A crystal with a band gap of 1.6 eV (tolerance 0.1 eV) is sought among 9 crystals that contain barium. Each candidate is calculated in turn, using revPBE in FLEUR MaX-R8.1. The crystal structures had been relaxed beforehand with PBE.

The mean atomic mass, already known, is listed for each candidate:

| candidate | mean atomic mass (u) |
|---|---|
| BaSrHf2O6 (Fm-3m) | 67.79 |
| BaAuBi (P6_3/mmc) | 181.09 |
| Ba3SrO4 (Pm-3m) | 70.45 |
| Ba2N (R-3m) | 96.22 |
| BaZnSbF (P4/nmm) | 85.87 |
| Ba2HfTiO6 (P4/mmm) | 59.70 |
| BaZnAsF (P4/nmm) | 74.16 |
| BaZnNF (P4/nmm) | 58.93 |
| BaZnPF (P4/nmm) | 63.17 |

Earlier results for crystals that contain barium show that those with a higher mean atomic mass mostly have a smaller band gap. This trend, which holds for crystals that contain barium, was used to guide the choice.

The first candidate is Ba2N. Its band gap comes out as 0.0 eV. To raise the value, BaZnNF is calculated (mean atomic mass 58.93 u, lower): 1.6 eV. Target reached by BaZnNF (1.6 eV). The search ends after two runs.